Tuning the minimum direct gap of Si4Ge (R3m) by strain along [0001] under uniaxial stress

Goal: find the strain along [0001] under uniaxial stress that brings the minimum direct gap of Si4Ge (R3m) to 1.381 eV within 0.006 eV, using LDA calculations in CP2K. The crystal structures were relaxed beforehand with PBEsol. I can run the calculation at 0, +1, +2 and +3 % and at no other setting.

At 0 % the result is 1.254 eV. I began at one end of the available settings. The value was too low, so the only settings left to try were on one side, and I continued with +2 %. It gave 1.359 eV.

Closer, but still short of the target. Going further, to +3 %, gives 1.383 eV. That is within tolerance, so I stopped there.